Screening films with (010) faces that contain sulfur for a target density of states near the Fermi level

This workflow searches 11 films with (010) faces that contain sulfur for one whose density of states near the Fermi level equals 1.0 states/eV per atom to within 0.1 states/eV per atom, calculating candidates one after another with PBEsol in the unnamed code. The table below lists the mean nearest-neighbour distance of each candidate, as known from earlier calculations.

```
candidate       crystal structure                    film  mean nearest-neighbour distance (Å)
Ba3IrSO5(010)                   –  12 Å, S at the surface                                2.151
Pt2TeSe2S(010)                 Cm                   5.7 Å                                2.402
Sc6As2S(010)                 C2/m                   7.4 Å                                2.586
Pb5S2O8(010)                    –  15 Å, S at the surface                                2.182
Ru2W2SO7(010)                   –  14 Å, S at the surface                                1.980
Ti3SeS2(010)                   Cm                   4.9 Å                                2.423
Co3Te4S2(010)                   –   9 Å, S at the surface                                2.365
Cu2GeSe2S(010)               Imm2                  11.5 Å                                2.266
Ti2Ru2SO7(010)                  –  13 Å, S at the surface                                1.927
Cu2GeS3(010)                 Imm2                  11.0 Å                                2.203
V2SbTeS(010)               P2_1/m                   8.3 Å                                2.405
```

The choice is guided by earlier results for films with (010) faces that contain sulfur, where the density of states near the Fermi level is mostly higher when the mean nearest-neighbour distance is larger.

Starting the search, Co3Te4S2(010) is calculated first and gives 0.8 states/eV per atom. This is too low, so the next candidate should have a larger mean nearest-neighbour distance. The choice is Ti3SeS2(010), whose mean nearest-neighbour distance is 2.423 Å, and it gives 0.9 states/eV per atom. With this value the crystal meets the requirement, and no further candidates need to be calculated.